The question here is which of 10 films that contain arsenic has an ionisation energy of 4.782 eV, within 0.030 eV. The ionisation energy is calculated with r2SCAN in VASP 6.6.1, one candidate at a time.

From earlier calculations, the mean nearest-neighbour distance of each candidate is already known. Here they are:

| candidate | crystal structure | film | mean nearest-neighbour distance (Å) |
|---|---|---|---|
| Al5As3P2(11-20) | R3m | 5.9 Å | 2.38 |
| Al3Ga3Sb2As3P(010) | Cm | 18.4 Å | 2.45 |
| Ga3Sb2As(100) | I-4m2 | 6.3 Å | 2.56 |
| Al2InSb2As(010) | Cm | 8.7 Å | 2.55 |
| Ga6SbAs5(10-10) | P31m | 12.1 Å | 2.45 |
| LiMgAs(110) | half-Heusler | 11.0 Å | 2.62 |
| Al5SbAs3P(010) | Cm | 4.1 Å | 2.37 |
| GaIn2Sb2As(010) | Imm2 | 6.6 Å | 2.67 |
| SbAs(11-20) | R3m | 6.1 Å | 2.56 |
| In2AsN(100) | Pmn2_1 | 5.8 Å | 2.23 |

The choice was guided by earlier results for films that contain arsenic, where those with a larger mean nearest-neighbour distance mostly had a lower ionisation energy. I started with SbAs(11-20), which gave 5.070 eV. Since the result is above the target, I moved to a larger mean nearest-neighbour distance and took GaIn2Sb2As(010) (2.67 Å), which gave 4.762 eV. Since that is close enough to 4.782 eV, this crystal is the one the search was meant to find, and the search ends after two runs.